Among 14 crystals of space group Cm that contain nitrogen, one with a volume per atom of 14.33 Å³, within 0.40 Å³, is wanted. Calculations with rVV10 in the unnamed plane-wave code treat one candidate at a time. The mean atomic mass of every candidate is already known. The table lists it.

| candidate | mean atomic mass (u) |
|---|---|
| InB2SbN2 | 47.70 |
| Al2B4SbN5 | 24.08 |
| Al2B4AsN5 | 20.18 |
| InB2PN2 | 32.57 |
| AsPN2F4 | 26.24 |
| Al2B4PN5 | 16.52 |
| BSbN2 | 40.15 |
| GaB2PN2 | 25.06 |
| GaInSbN | 80.08 |
| Pb4NClF4 | 95.42 |
| InBSbN | 65.35 |
| InBN2 | 38.41 |
| In2B4AsN5 | 34.82 |
| ScBN2 | 20.95 |

Among crystals of space group Cm that contain nitrogen, a higher mean atomic mass has mostly gone with a larger volume per atom in earlier results. The search uses this to choose among the candidates.

The search starts with Al2B4AsN5. The result is 12.94 Å³.

The result falls short of the target. We therefore turn to AsPN2F4, whose mean atomic mass of 26.24 u is higher. Its value is 14.40 Å³.

This lies within the tolerance. This crystal is the one that was sought.